Searching among crystals of space group P4mm that contain palladium for a crystal with a prescribed elastic constant C44

The aim of this numerical experiment is to find, among 9 crystals of space group P4mm that contain palladium, one whose elastic constant C44 is 110.2 GPa within 3.0 GPa. The elastic constant C44 is calculated with PET-OMat-S in UPET, one candidate at a time. The following table lists the formation energy of each candidate, as known from earlier calculations.

| candidate | formation energy (eV/atom) |
|---|---|
| MnFe4Ni3Pd2 | −0.04 |
| Ti2ZnPd | −0.42 |
| Ba2Pd4As3P | −0.76 |
| Ba2Pd4Bi3P | −0.56 |
| Fe2Pd3Pt3 | −0.16 |
| MnFe3Pd2Pt2 | −0.17 |
| MnFe2Pd5Pt2 | −0.11 |
| Ba2Pd4Sb3P | −0.71 |
| MnAlNiPd | −0.45 |

Among crystals of space group P4mm that contain palladium, a higher formation energy has in earlier results mostly gone together with a higher elastic constant C44. The search uses this to decide which candidate to try.

The calculation for MnFe2Pd5Pt2, the first candidate, yields 86.9 GPa.

Since the result lies below the target, we turn to a crystal with a higher formation energy, namely MnFe4Ni3Pd2 at −0.04 eV/atom. It gives 109.2 GPa.

With this value inside the tolerance, the crystal sought has been found, and the search ends after two runs.